Candidates are 8 crystals of space group R3m. Want Young's modulus at 58 GPa, within 8 GPa. PET-MAD-S 1.6 in UPET, one at a time. Below is the mean nearest-neighbour distance for every candidate, taken from earlier calculations.

\begin{tabular}{lr}
\hline
candidate & mean nearest-neighbour distance (Å) \\
\hline
B2CS & 1.69 \\
GaIn3Sb3P & 2.59 \\
TiTa2NbN4 & 2.15 \\
AlGa4As3N2 & 2.16 \\
Zr2TaNb2N5 & 2.22 \\
In5AsP4 & 2.56 \\
BaHfBiP & 2.90 \\
TiVC & 2.04 \\
\hline
\end{tabular}

For crystals of space group R3m, a larger mean nearest-neighbour distance mostly goes with a lower Young's modulus. That is from earlier results. We use it to pick the next candidate.

Began with AlGa4As3N2, which gives 126 GPa. Over target, so larger mean nearest-neighbour distance next. Candidate In5AsP4, mean nearest-neighbour distance 2.56 Å. Result: 74 GPa. Linear estimate: mean nearest-neighbour distance near 2.68 Å. Nearest remaining candidate is GaIn3Sb3P, at 2.59 Å. Got 61 GPa. This is the one. We stop here.